## Target band gap: a search over crystals of space group P-4m2

Which of 10 crystals of space group P-4m2 has a band gap of 2.71 eV, within 0.10 eV? We compute the band gap one candidate at a time with HSE06 in the unnamed code. Prior to these runs, each structure was relaxed with r2SCAN. Listed below is the mean atomic mass of each candidate, already known:

```json
[
  {"candidate": "Al2GaInP4", "mean atomic mass (u)": 45},
  {"candidate": "CaZnO2", "mean atomic mass (u)": 34},
  {"candidate": "Zr2PdSb3", "mean atomic mass (u)": 109},
  {"candidate": "In2AsP", "mean atomic mass (u)": 84},
  {"candidate": "Ti3GeO8", "mean atomic mass (u)": 29},
  {"candidate": "Ti2Al2Cu2PtRh", "mean atomic mass (u)": 72},
  {"candidate": "Ti2Al2NiCu2Pt", "mean atomic mass (u)": 66},
  {"candidate": "ScNbO4", "mean atomic mass (u)": 34},
  {"candidate": "CdZnS2", "mean atomic mass (u)": 60},
  {"candidate": "Zr2CuSb3", "mean atomic mass (u)": 102}
]
```

The choice is guided by earlier results for crystals of space group P-4m2: where the mean atomic mass is higher, the band gap is mostly smaller.

Starting with Zr2PdSb3, the band gap comes out as 0.00 eV.

Too low. Next is Ti2Al2NiCu2Pt, with the lower mean atomic mass of 66 u, giving 0.00 eV.

Since the value is too low, we pick Ti3GeO8 with its lower mean atomic mass (29 u) and obtain 5.19 eV.

From a straight line through the last two points, the mean atomic mass should be near 47 u. We choose Al2GaInP4, with 45 u, and obtain 2.25 eV.

Below the target, hence CaZnO2 next, whose mean atomic mass of 34 u is lower. Result: 2.69 eV.

The target, 2.71 eV, is met within tolerance, so the search ends with this crystal after five runs.